## Finding a target band gap among crystals of three elements

The question was which of 9 crystals of three elements had a band gap of 4.3 eV, within 0.1 eV. We calculated the band gap one candidate at a time, with RPBE in GPAW. We did not relax the structures here. That had been done earlier with PBE. The table below lists the known mean atomic mass of each candidate.

<table>
<tr><th>candidate</th><th>structure</th><th>mean atomic mass (u)</th></tr>
<tr><td>ZrGe3O8</td><td>C222</td><td>36</td></tr>
<tr><td>ZnSnO2</td><td>Pm</td><td>54</td></tr>
<tr><td>K2PtH6</td><td>Fm-3m</td><td>31</td></tr>
<tr><td>LaScO3</td><td>P3m1</td><td>46</td></tr>
<tr><td>Al2SbP</td><td>F-43m</td><td>52</td></tr>
<tr><td>TiNbO4</td><td>Cmmm</td><td>34</td></tr>
<tr><td>GaInP2</td><td>P3m1</td><td>62</td></tr>
<tr><td>Sc2Te2Se</td><td>P-6m2</td><td>85</td></tr>
<tr><td>GaMoSi</td><td>P3_212</td><td>65</td></tr>
</table>

We relied on a trend seen in crystals of three elements. Where the mean atomic mass was higher, the band gap was mostly smaller. The next candidate was picked on that basis.

GaMoSi was calculated first. The band gap was 0.0 eV. The value fell short, so we moved to a lower mean atomic mass. K2PtH6, at 31 u, gave 4.3 eV. That result lay within the tolerance. This was the crystal looked for, found after two runs.